Finding the pressure that gives ZnSe (zinc blende) the wanted band gap

The question here is at which pressure the band gap of ZnSe (zinc blende) reaches 1.17 eV, within 0.01 eV. We answer it with PBE calculations in Quantum ESPRESSO. Runs can only be done at the following settings: 0, 0.5, 1 and 1.5 GPa.

We start at 0 GPa and get 1.14 eV. The first run already used the setting at one end of the range, and the result came out too low. That leaves only the settings on one side, so the next run uses 0.5 GPa, which gives 1.17 eV. With that, the result is inside the tolerance and no further runs are needed.